At what share of Ta replaced by Sn does the maximum gap near the Fermi level of Ta2O5 (Cmmm) reach 2.387 eV, within 0.002 eV? We answer this with PBEsol calculations in the unnamed plane-wave code. Calculations can only be run at the following settings: 0, 8.33, 12.5 and 25 %.

The run at 0 % comes out at 2.163 eV.

Starting from an extreme setting gave a value below the target. That leaves only the settings on one side, and 12.5 % comes next, at 2.394 eV.

Since 0 % and 12.5 % bracket the target, the next run is at 8.33 %, which gives 2.388 eV.

That is within the tolerance of the target, so the search stops here.

Interpolated between the runs, 8.29 % would give 2.387 eV exactly.

The runs described above are listed below in the order in which they were carried out.

| share replaced (%) | max. gap near the Fermi level (eV) |
|---|---|
| 0 | 2.163 |
| 12.5 | 2.394 |
| 8.33 | 2.388 |